We ask which of 11 crystals of four elements has a band gap of 0.910 eV, within 0.090 eV, and calculate the band gap one candidate at a time with LDA in GPAW 26.7.0. The crystal structures stem from an earlier PBE relaxation.

Each candidate comes with a known mean atomic mass, listed below.

```
candidate,structure,mean atomic mass (u)
Ga2InBN4,P3m1,40.14
Al2GaAs2P,P3m1,50.75
SrTi2PbO6,Pmm2,48.65
NaLi3TiSe4,P-43m,45.28
CaTi2PbO6,Pmm2,43.90
TiNbSn2O6,P4/mmm,47.42
NbSn2SbO6,P4/mmm,54.81
Ni3Cu2AgBi2,Pmm2,103.63
YBiTeO2,I4mm,91.50
Al7Cu3Ir2Ru2,P4mm,69.01
YScGaN3,P3m1,40.93
```

Earlier results for crystals of four elements show that those with a higher mean atomic mass mostly have a smaller band gap. This guides the choice of candidates.

Our first calculation, on Ni3Cu2AgBi2, returns 0.000 eV. Too low. The next candidate, YBiTeO2, has a lower mean atomic mass (91.50 u) and yields 0.625 eV. Since the value lies below the target, we choose a lower mean atomic mass and calculate Al7Cu3Ir2Ru2 (69.01 u), which gives 0.000 eV. The rule of thumb fails for Al7Cu3Ir2Ru2, whose result moves away from the target, showing that the mean atomic mass does not settle everything. The search proceeds. Since the value lies below the target, we choose a lower mean atomic mass and calculate TiNbSn2O6 (47.42 u), which gives 0.000 eV. The result falls short of the target. We therefore pick Ga2InBN4, whose mean atomic mass is lower at 40.14 u, and obtain 0.861 eV. That matches the target of 0.910 eV, and the search stops after five runs.